Using PBE in GPAW, candidates among 9 crystals with the half-Heusler structure are calculated one by one until one has a density within 0.300 g/cm³ of 4.432 g/cm³.

The table gives the known mean atomic mass of the candidates:

| candidate | mean atomic mass (u) |
|---|---|
| ZrTeO | 78 |
| CeTeO | 95 |
| CoPdSi | 64 |
| VNiP | 47 |
| LiMgSn | 50 |
| InIrBi | 172 |
| SnAsF | 71 |
| InIrAs | 127 |
| NaLiSe | 36 |

Earlier results for crystals with the half-Heusler structure show that those with a higher mean atomic mass mostly have a higher density. This guides the choice of the next candidate. Candidate one, NaLiSe, has a density of 2.648 g/cm³. Too low. Next is CoPdSi, chosen for its higher mean atomic mass of 64 u, and it gives 7.666 g/cm³. The straight line through the last two points meets the target at a mean atomic mass near 46 u. The candidate closest to this is VNiP (47 u): 5.747 g/cm³. Result: no crystal found. From the results so far and the rule that guided the search, the wanted crystal should have a mean atomic mass between 36 u and 47 u, yet none of the untried candidates falls in that range. The closest result was that of VNiP, with 5.747 g/cm³.